You vary the pressure for CaHfO3 (cubic perovskite) until its density comes to 6.92 g/cm³ within 0.02 g/cm³. The calculations run in UPET 0.3.1 with PET-OMat-S+D3(BJ). You can run the calculation only at 0, 3, 6, 9 and 12 GPa.

At 0 GPa, the first calculation yields 6.52 g/cm³.
So far the result is too low. We know that pressure raises the density. This tells us which side to search, and the next run uses 6 GPa, which gives 6.73 g/cm³.
A straight line through the last two runs reaches the target at about 11.4 GPa. The nearest available setting is 12 GPa, which gives 6.93 g/cm³.
With 6.93 g/cm³ at 12 GPa, the target is met, and the search ends after three runs.